### Selecting from crystals of space group R3m by mean nearest-neighbour distance

Search over 9 crystals of space group R3m for a mean nearest-neighbour distance of 2.39 Å, within 0.04 Å. One PBEsol calculation per candidate, run in VASP.

The table lists the mean atomic mass, known beforehand, for each candidate.

```
candidate,mean atomic mass (u)
Al3B4N7,16
CsKSI3Br3,92
Al2NiCu4Ag,59
InAgO3,54
BaCO3,39
KGaTeS,67
CuAuI2,129
YInN2,58
TaVCN,64
```

The choice of candidates follows a trend seen earlier for crystals of space group R3m. Those with a higher mean atomic mass mostly have a larger mean nearest-neighbour distance.

First candidate: CsKSI3Br3, mean nearest-neighbour distance 2.83 Å. Above target. Next is Al2NiCu4Ag, with a lower mean atomic mass of 59 u: 2.48 Å. A straight line through the last two results puts the target at a mean atomic mass of about 51 u. Nearest remaining: InAgO3 (54 u), which gives 2.05 Å. Too low. YInN2, whose mean atomic mass is 58 u, is higher in mean atomic mass and gives 2.19 Å. After four runs, no crystal was found. The search rule and the results point to a mean atomic mass from 58 u to 59 u. No remaining candidate lies in that window. Closest so far: Al2NiCu4Ag, with 2.48 Å.